Sought: a crystal among 14 crystals that contain aluminium whose formation energy is -0.458 eV/atom, within 0.100 eV/atom. The formation energy is obtained with MACE-MPA-0 in MACE 0.3.16, for one candidate at a time.

Earlier calculations provide the volume per atom of every candidate. The values are shown below.

```
candidate,volume per atom (Å³)
Al4CuRu (P4/mmm),16.60
AlGa7P8 (P3m1),20.98
Al2PN (P3m1),15.20
NbAl8CuRh2 (Cmmm),17.71
BaZrAl4SiGe3 (Pm),21.70
MgAlGaO4 (R3m),10.64
Al4Sb2AsP (Cm),25.47
Al3BiO6 (Cm),12.11
MnAlCo2 (P4/mmm),11.70
Mg2Al3GaO8 (Cm),10.34
Sr2AlSbO6 (Fm-3m),12.16
AlInSbP (R3m),27.42
ScAl3Ga2N6 (Cm),11.55
Al2In3SbAs4 (R3m),28.16
```

Earlier results for crystals that contain aluminium show that those with a larger volume per atom mostly have a higher formation energy. This was used to guide the choice of candidates.

The search begins with Al4Sb2AsP, which gives -0.323 eV/atom. With the result too high, BaZrAl4SiGe3 is taken next, as its volume per atom of 21.70 Å³ is smaller. It gives -0.229 eV/atom. For BaZrAl4SiGe3, the value moves away from the target, which shows that the volume per atom is not the only factor. The search is continued nonetheless. Since the value is too high, a candidate with a smaller volume per atom is chosen. AlGa7P8 (20.98 Å³) gives -0.450 eV/atom. The target of -0.458 eV/atom is matched within the tolerance by this crystal, and the search was closed after three runs.